For GaInFe2O6 (P-3m1), we looked for the biaxial strain in the (10-10) plane at which the maximum atomic spin moment was 2.363 μB, give or take 0.003 μB. We ran PBE in VASP 6.6.1 at one setting after another. We could only run calculations at -1.5, -0.75, 0, +0.75 and +1.5 %, so we limited the search to these settings.

We began with a run at 0 %, which gave 3.564 μB. The value was above the target, but a single run did not show the direction to move in. We tried +1.5 % next and got 3.598 μB. We had stepped the wrong way. A run on the other side, at -1.5 %, gave 2.355 μB. With the target between the results at -1.5 % and 0 %, we chose -0.75 % as the next setting. It gave 2.362 μB. This met the target of 2.363 μB within the tolerance, so we stopped.